A target band gap among crystals that contain zinc

This section looks for a crystal among 8 crystals that contain zinc whose band gap is 0.728 eV, within 0.030 eV. Candidates are calculated one after another with WC in Quantum ESPRESSO. These calculations start from structures that had already been relaxed with PBEsol. For each candidate, the table gives the mean atomic mass, which is known beforehand.

```
candidate	structure	mean atomic mass (u)
Zn5Se2S3	Cm	58.1
Sc2ZnSiO6	P2_1/c	27.9
MgZnSe2	R3m	61.9
MgZn3CdSe5	R3m	72.8
Zn4TeSe2S	Pm	72.4
Zn3HgS4	P-43m	65.6
ZnCdSn2O4	P4/mmm	59.9
ZnSnO3	R3c	46.4
```

Within crystals that contain zinc, earlier results point to a smaller band gap for those with a higher mean atomic mass, in most cases. This serves as a guide in the search.

Starting with ZnSnO3, the calculation gives 1.181 eV. The result exceeds the target. Moving to a higher mean atomic mass, the next candidate is Zn5Se2S3 (58.1 u), which gives 1.414 eV. Contrary to the rule of thumb, Zn5Se2S3 took the value further from the target. Clearly mean atomic mass does not decide everything, and the search continues. Since the value is above the target, a candidate with a higher mean atomic mass is chosen: MgZnSe2, at 61.9 u. Its result is 1.526 eV. This does not fit the rule of thumb: the result for MgZnSe2 is further from the target, showing that mean atomic mass alone does not settle it. The search continues. With the result too high, Zn4TeSe2S follows, having a higher mean atomic mass of 72.4 u. It gives 0.726 eV. The search ends here, since this crystal meets the target of 0.728 eV.